### Searching crystals that contain arsenic for a target volume per atom

The aim is to find, among 10 crystals that contain arsenic, one with a volume per atom of 31.629 Å³ (tolerance 0.700 Å³). Each candidate is calculated in turn with PBE in Quantum ESPRESSO 7.5. The mean atomic mass is already known for all candidates:

```
candidate	structure	mean atomic mass (u)
AlGa3As2P2	Pm	56.0
Na2PtAs2	Cmcm	78.2
In5Sb2As2P	R3m	99.8
Ga4In2As5P	Pm	76.2
Ga4AsP2N	Pm	53.7
NaLaAsI	P4/mmm	90.9
HfGaNi2As	I4mm	88.1
YAl2Ga4AsN8	I-4m2	38.0
AlGa2BAs2N2	P3m1	44.4
NbAs	WC type	83.9
```

Following earlier results for crystals that contain arsenic, in which a higher mean atomic mass mostly came with a larger volume per atom, the choice is made accordingly. The first candidate is Ga4AsP2N, with a volume per atom of 18.879 Å³. Since the value is too low, we pick NaLaAsI with its higher mean atomic mass (90.9 u) and obtain 31.724 Å³. The result is within tolerance, so this is the crystal sought, and the search ends after two runs.